# The pressure required for a given change in volume per atom of BiVO4 (I4_1/amd)

Calculations with PBEsol in VASP 6.6.1 are used to find the pressure at which the change in volume per atom of BiVO4 (I4_1/amd) comes to -2.50 %, allowing a deviation of 0.30 %. The available settings are restricted to 3, 6, 9 and 12 GPa, and no intermediate values can be computed.

The first run, at 6 GPa, gives -4.36 %. Being too low, this value calls for a second run, since the direction of change cannot be inferred from one result. At 9 GPa the value is -6.16 %. On a linear estimate from the preceding two runs, the target should be met near 2.9 GPa. The next run is at 3 GPa, the nearest setting available, and gives -2.34 %. This result agrees with the target of -2.50 % within the tolerance, and the search ends after three runs.